## Choosing the share of La replaced by Y for La2O3 (P-3m1) to reach a set density

This search looks for the share of La replaced by Y that brings the density of La2O3 (P-3m1) to 6.159 g/cm³, with a tolerance of 0.050 g/cm³, using PBEsol calculations run in CP2K. We were able to run the calculations at 0, 25, 50, 75 and 100 %, and at no other settings.

A first calculation at 100 % gives a value of 5.626 g/cm³.

Since the value from the first run is too low and that run already used the end of the range, every remaining candidate lies on one side. The next candidate, 50 %, gives 6.147 g/cm³.

The search is therefore complete after two runs.